### Pressure needed to reach a target volume per atom in Sr2RhO4 (I4/mmm)

For Sr2RhO4 (I4/mmm), the question is which pressure gives a volume per atom of 12.717 Å³, within 0.060 Å³. Calculations with PET-OMat-S, run in UPET 0.3.1, are used to answer it. The data set covers the settings 0, 5, 10 and 15 GPa and no others.

At 0 GPa, the starting point, the result is 14.040 Å³.
Because pressure lowers the volume per atom, a result that is too high tells us which side to search on. The next run uses 5 GPa and gives 13.526 Å³.
From the last two runs, a linear estimate places the target at roughly 12.9 GPa. The next run is at 15 GPa, the closest available setting, and yields 12.750 Å³.
This is within the tolerance, so the search ends here.